Using PBEsol in VASP, the defect formation energy of 14 point defects in crystals that contain nitrogen is calculated one at a time until one comes to 9.3 eV, within 0.4 eV. Here is the outward shift of the neighbours of each candidate, as known from earlier calculations:

```
candidate  crystal structure                                                                                        defect  mean outward shift of neighbours (Å)
WMo3N4                 P-6m2                                                    Mo vacancy (site 2 of 2), cell of 31 atoms                                  0.00
W2MoN3                 P-6m2                                                     N vacancy (next to 6 W), cell of 23 atoms                                 -0.03
Ga3AlN4                 Amm2                                                                  Al vacancy, cell of 31 atoms                                  0.26
GaN                 wurtzite                                                                  Ga vacancy, cell of 35 atoms                                  0.18
ZrHfN2                  R-3m                                                                   N vacancy, cell of 27 atoms                                  0.06
Hf3C2N                I4/mmm                                            Hf vacancy (next to 5 C and 1 N), cell of 29 atoms                                  0.09
Sc5In2N7                C2/m                                              In-on-N antisite (site 2 of 4), cell of 28 atoms                                  0.27
ScAl5N6                   Cm                                                     N vacancy (site 2 of 6), cell of 35 atoms                                 -0.08
Al4GaInN6               P3m1                                                     N vacancy (site 2 of 6), cell of 35 atoms                                  0.02
Al3P2N                  C222                                               N-on-P antisite (site 1 of 3), cell of 24 atoms                                 -0.30
Sc2InN3                 Immm                                                                  In vacancy, cell of 29 atoms                                  0.09
GaAlN2                P4/mmm  N vacancy (next to 4 Al and 2 Ga), +0.8% biaxial strain in the (001) plane, cell of 31 atoms                                  0.03
Zr2Ti3N5                C2/m                                                                  Zr vacancy, cell of 29 atoms                                  0.04
Sc3Al2N5                C2/m                                                     N vacancy (site 1 of 3), cell of 29 atoms                                  0.08
```

What helps here is that, for point defects in crystals that contain nitrogen, earlier results show a larger outward shift of the neighbours mostly going with a higher defect formation energy. I picked candidates on that basis. The first calculation, for the N vacancy in Sc3Al2N5, gave 3.6 eV. The value is too low, so the next choice was the In-on-N antisite in Sc5In2N7, whose outward shift of the neighbours is larger at 0.27 Å. It came out at 9.8 eV. A straight line through the last two results puts the target at an outward shift of the neighbours of about 0.25 Å. Of the candidates left, the Al vacancy in Ga3AlN4 comes nearest, at 0.26 Å, and it gave 9.2 eV. That matches the target of 9.3 eV within the tolerance, so this is the crystal I was looking for. It took three runs to find it.